Target: a minimum optical phonon frequency of 222.72 cm⁻¹, within 8.00 cm⁻¹, among 15 crystals of space group P-43m. Candidates are computed one by one using PBEsol in SIESTA. Candidates and their mean atomic mass, known beforehand:

```
candidate,mean atomic mass (u)
Ge3C5,34.74
Ga4Sb3N,82.27
Cd4TeSe3,101.77
Mg4TeSe3,57.72
Si7Ge,33.65
Al4SbAs3,56.81
Zr3HfS8,59.05
Zn4TeSe3,78.25
Sc3AlN4,27.23
Si3Ge5,55.93
Al4Sb3N,60.90
In4Sb3N,104.82
Si3C5,18.04
Cs4SnS4,86.51
Cu3AsS4,49.23
```

Earlier results show that, for crystals of space group P-43m, the minimum optical phonon frequency is mostly lower when the mean atomic mass is higher. This guides which candidate comes next.

For In4Sb3N, the first candidate, the result is 38.39 cm⁻¹.

Below the target, hence Si3Ge5 next, whose mean atomic mass of 55.93 u is lower. Result: 77.62 cm⁻¹.

Since the value is too low, we pick Si3C5 with its lower mean atomic mass (18.04 u) and obtain 372.51 cm⁻¹.

The last two results, joined by a straight line, suggest a mean atomic mass of roughly 37.29 u. The remaining candidate nearest to it, Ge3C5 at 34.74 u, yields 223.68 cm⁻¹.

The result is within tolerance, so this is the crystal sought, and the search ends after four runs.